We search 8 crystals of three elements for a density of 2.92 g/cm³, allowing 0.30 g/cm³. One candidate at a time is calculated with PBE+D4 in VASP 6.6.1.

For all candidates, the mean atomic mass is known in advance:

```
candidate                  mean atomic mass (u)
CePt3B (P4mm)                            147.23
CaIrN2 (R-3m)                             65.08
CsSnI3 (cubic perovskite)                126.46
NaCN (Imm2)                               16.34
LaIrSi3 (I4mm)                            83.08
Ge2Sb2Te5 (Cm)                           114.09
SrAuSi3 (I4mm)                            73.77
KMgF3 (cubic perovskite)                  24.08
```

For crystals of three elements, earlier results link mean atomic mass and density: where the mean atomic mass is higher, the density is mostly higher. This trend guides the choice.

Starting with CaIrN2, the density comes out as 9.40 g/cm³. The value exceeds the target. A crystal with a lower mean atomic mass is next, NaCN with 16.34 u, and it gives 1.69 g/cm³. A straight line through the last two points reaches the target at a mean atomic mass near 24.12 u. Closest among the rest is KMgF3, with 24.08 u, giving 3.07 g/cm³. This crystal is the one sought, and the search ends.